Using PBE+D3(BJ) in VASP, we look for the pressure that brings the band gap of CuBiSbCl (P3m1) to 0.41 eV, within 0.01 eV. The set of allowed settings is limited to 0, 0.5, 1 and 2 GPa.

A first calculation at 2 GPa yields 0.25 eV. The first run was made at an extreme setting, and the result was below the target. This leaves settings on one side only. We therefore try 0.5 GPa next and obtain 0.41 eV. Since this is close enough to 0.41 eV, the search is complete.